### How the biaxial strain in its plane must be set to reach the wanted ionisation energy in WTe2 (single layer)

We seek the biaxial strain in its plane at which WTe2 (single layer) has an ionisation energy of 4.799 eV (tolerance 0.006 eV). The ionisation energy is calculated with PBEsol, using GPAW. Only 0, +1, +2 and +3 % may be used as settings for the runs.

Starting at 0 %, the calculation gives 4.762 eV. Since the first run was already at an end of the range and came out too low, all remaining settings lie on one side. +2 % is next and gives 4.842 eV. A straight line through the two latest results meets the target near +0.9 %, so the next run is at +1 %: 4.800 eV. The result agrees with the target of 4.799 eV within the tolerance, so no further runs are needed.